## Target basal-plane phonon-limited electron mobility at 300 K within a set of crystals that contain indium

Goal: find which of 10 crystals that contain indium has a basal-plane phonon-limited electron mobility at 300 K of 3685.5 cm²/(V s), within 100.0 cm²/(V s). Candidates are calculated one at a time with r2SCAN in VASP 6.6.1. Mobilities combine HSE06 bands (VASP) with GGA electron–phonon couplings (Quantum ESPRESSO). Known effective electron mass of the candidates, from earlier calculations:

| candidate | structure | electron mass (mₑ) |
|---|---|---|
| MgGaInO4 | R3m | 0.27 |
| InAsO3 | R3m | 0.48 |
| InSiCN | P3m1 | 0.23 |
| GaInP2 | P-4m2 | 0.11 |
| YScIn2N4 | R3m | 0.43 |
| Al2InAs3 | P3m1 | 0.10 |
| AlInAs2 | I-42d | 0.08 |
| Y2AlInN4 | P3m1 | 0.19 |
| AlGaInP3 | P3m1 | 0.14 |
| YSc2InN4 | P4mm | 0.31 |

Earlier results for crystals that contain indium show that those with a larger effective electron mass mostly have a lower basal-plane phonon-limited electron mobility at 300 K. This guides the choice. GaInP2 comes first and gives 2483.6 cm²/(V s). This is too low, so next is a crystal with a smaller effective electron mass: AlInAs2, with 0.08 mₑ. It gives 3718.5 cm²/(V s). This crystal is therefore the one looked for. Search complete after two runs.